## Finding a target minimum direct gap among crystals that contain indium

Target: minimum direct gap equal to 0.844 eV within 0.060 eV, among 10 crystals that contain indium. Method PBE+D4, code CP2K, one candidate per run. Before these calculations, all crystal structures were relaxed with PBE.

For guidance, the known mean atomic mass of every candidate is listed below.

| candidate | structure | mean atomic mass (u) |
|---|---|---|
| AlInHgSe2S2 | C2 | 81 |
| AlInHgTe2Se2 | C2 | 108 |
| InCu7O4 | C2/m | 52 |
| Al2Ga5InAs8 | Cm | 70 |
| AlIn2N3 | Cmc2_1 | 50 |
| Al3GaIn2N6 | Cm | 39 |
| Ga2InAsP2 | Imm2 | 65 |
| In2O3 | Ia-3 | 56 |
| Al2InN3 | Cm | 35 |
| Al2GaInO6 | Cm | 33 |

Among crystals that contain indium, a higher mean atomic mass has mostly gone with a smaller minimum direct gap in earlier results, so the search uses that.

I started with Al2InN3. Result: 1.826 eV. Too high. Moving to a higher mean atomic mass, I ran Ga2InAsP2 (mean atomic mass 65 u) and got 0.435 eV. A straight line through the last two results puts the target at a mean atomic mass of about 56 u. The closest remaining candidate is In2O3 (56 u), which gives 0.877 eV. That is close enough to 0.844 eV to be within the tolerance, so this crystal is the one sought.